For BiCl3 (single layer), the band gap is to reach 3.42 eV, within 0.01 eV. The biaxial strain in its plane needed for this is found with PBEsol calculations in VASP 6.6.1. Runs are available only at -2.4, -1.2, 0, +1.2 and +2.4 %.

At 0 %, the first run gives 3.37 eV. This lies below the target. To find the direction, a second run is made at −2.4 %. The result is 3.44 eV. A straight line through the last two points crosses the target at about −1.7 %. The run at −1.2 %, the nearest setting, gives 3.42 eV. The result is close enough to the target. The search took three runs.